The target is a volume per atom of 27.62 Å³, within 0.40 Å³. There are 16 crystals that contain tellurium to choose from. Each is calculated in turn with MACE-MPA-0+D3(BJ) in MACE 0.3.16.

The mean atomic mass is known for all candidates. It is listed below.

| candidate | structure | mean atomic mass (u) |
|---|---|---|
| BeTe | wurtzite | 68.3 |
| Mg2Hg4Te3Se3 | P3m1 | 122.6 |
| MgCd3TeSe2S | Pm | 84.9 |
| In4Te2SeS | P3m1 | 103.2 |
| Mg2Al2Te2S3 | P-3m1 | 50.4 |
| HgTe | zinc blende | 164.1 |
| Zn3Hg3Te5Se | P3m1 | 126.2 |
| ZnInAsTe | R3m | 95.7 |
| Ga4TeSeS2 | Cm | 68.7 |
| MoTeS | Cm | 85.2 |
| YBiTe3 | R3m | 136.1 |
| Ga3InTe2SeS | Cm | 86.3 |
| MgZnTe2 | P-4m2 | 86.2 |
| Zn2Cd2Te3Se | R3m | 102.2 |
| Zn2CdTe3 | Cmc2_1 | 104.3 |
| Bi2Sb2TeSe2S3 | Pm | 104.3 |

We choose candidates using a trend in earlier results for crystals that contain tellurium. In these, the volume per atom is mostly larger when the mean atomic mass is higher. For BeTe, the first candidate, the calculated volume per atom is 22.46 Å³. The result is below the target. The next choice is Zn2CdTe3, with a higher mean atomic mass of 104.3 u. It gives 30.68 Å³. A linear estimate from the last two results gives a mean atomic mass of about 90.9 u. The closest remaining candidate is Ga3InTe2SeS, at 86.3 u. It gives 27.88 Å³. The result is close enough to the target of 27.62 Å³. This crystal is the answer, found after three runs.